## Finding the biaxial strain in the (110) plane that gives Ge (diamond) a chosen density

Aim of this experiment: find the biaxial strain in the (110) plane that brings the density of Ge (diamond) to 5.111 g/cm³ (tolerance 0.020 g/cm³). Method: WC, as implemented in GPAW 26.7.0. In this protocol, the allowed settings are fixed to -1.5, 0, +1.5 and +3 %. Intermediate settings cannot be run.

The first run, at 0 %, gives 5.240 g/cm³. Known from physics: stretching a crystal usually lowers its density. With the current value too high, the search moves to +1.5 % and obtains 5.123 g/cm³. This lies within the tolerance around the target of 5.111 g/cm³, so the search ends after two runs.